At which biaxial strain in the (0001) plane does the minimum direct gap of GaN (wurtzite) come to 1.883 eV, within 0.010 eV? I answered this with calculations using PBE+D3(BJ) in SIESTA. Only -1.5, -0.75, 0, +0.75 and +1.5 % can be used as settings.

At 0 %, the first calculation yields 1.825 eV. This is below the target, and a single run does not show which way to go, so I made a second run at −1.5 %. It gives 1.887 eV. This falls within the tolerance, which ends the search after two runs. By interpolation between the runs, the value of exactly 1.883 eV corresponds to roughly −1.403 %.